For CdCu2SnTe4 (I-42m), we want the biaxial strain in the (110) plane at which its mean nearest-neighbour distance equals 2.698 Å within 0.003 Å. Runs with BEEF-vdW in VASP settle this. Only the settings -2.4, -1.2, 0, +1.2 and +2.4 % were available for the calculations.

At -1.2 %, the first calculation gives 2.683 Å. The value so far is too low. Since stretching a crystal usually moves its atoms apart, the next setting should lie on the side that corrects this, so we try 0 %, which gives 2.697 Å. That is close enough to the target of 2.698 Å, and the search stops after two runs.